Matching a target band gap within a set of crystals of three elements

Which of 13 crystals of three elements has a band gap of 3.8 eV, within 0.1 eV? We calculate the band gap with rSCAN in VASP 6.6.1, one candidate after another. The calculations start from crystal structures relaxed with PBE.

For all candidates, the mean atomic mass is known in advance, as the following table shows.

```
candidate,mean atomic mass (u)
B2SbN (R3m),39.3
SnPbO3 (C2/m),74.8
AlGa4P5 (I-4m2),46.1
Sc4AlN5 (R-3m),27.7
ZnCuTe2 (Pmc2_1),96.0
Pb5SeS4 (C2/m),124.3
AlBN2 (R3m),16.5
Ti2HgN2 (P4mm),64.9
HfSiO4 (P6_3mc),45.1
Ta3S2O2 (Pm),91.3
LuBiO3 (I4/mcm),86.4
Sr2NCl (R-3m),56.2
SnSiO4 (P2_1),35.1
```

Earlier results for crystals of three elements show that those with a higher mean atomic mass mostly have a smaller band gap. This guides the choice of candidates.

1. We begin with Ta3S2O2, which gives 0.0 eV.
2. To bring the result up, we take a crystal with a lower mean atomic mass, namely AlBN2 at 16.5 u. Its result is 3.7 eV.

This crystal is the one the search looks for, so it ends here.